## Density of Ca3SbN (Pm-3m) as a function of strain along [001] under uniaxial stress

At which strain along [001] under uniaxial stress does the density of Ca3SbN (Pm-3m) reach 3.777 g/cm³, within 0.005 g/cm³? Calculations with PBEsol in Quantum ESPRESSO 7.5 answer this. Runs are available only at 0, +1.2, +2.4 and +3.6 %.

The first run, at 0 %, gives 3.841 g/cm³. So far the value was too high. The next setting, +2.4 %, lies on the side indicated by the fact that stretching a crystal usually lowers its density. Its result was 3.780 g/cm³. The value is close enough to the target, so no further run is needed. The search took two runs.